To find the share of Ga replaced by Al at which Ga2O3 (C2/m) had a band gap of 7.0 eV, within 0.1 eV, a series of PBE0@PBE calculations was run in GPAW. Before these calculations, the structures had been relaxed using PBE. Runs could be performed only at 0, 25, 50, 75 and 100 %.

The first value obtained, at 50 %, was 5.6 eV. The value lay below the target, but one run did not indicate the direction of change. A second run at 0 % gave 4.4 eV. Reversing the direction of the last step, a run at 75 % gave 6.2 eV. Since the last step had not gone far enough, the search continued in the same direction to 100 %, which gave 7.0 eV. The search was therefore finished, having reached 7.0 eV within the tolerance.